Finding the right biaxial strain in the (001) plane for a target minimum direct gap of AlGaIn4As6 (Cm)

For AlGaIn4As6 (Cm), which biaxial strain in the (001) plane brings the minimum direct gap to 0.48 eV, give or take 0.01 eV? We find out by running r2SCAN in VASP 6.6.1. Calculations can be done at -1.6, -0.8, 0, +0.8 and +1.6 % and at no other settings.

The first run, at 0 %, gives 0.45 eV.
Too low so far. A second run at −1.6 %, to learn the direction, gives 0.50 eV.
From a linear estimate, the target should lie near −0.96 %. The closest setting available is −0.8 %, giving 0.48 eV.
This lands close enough to 0.48 eV, and we stop.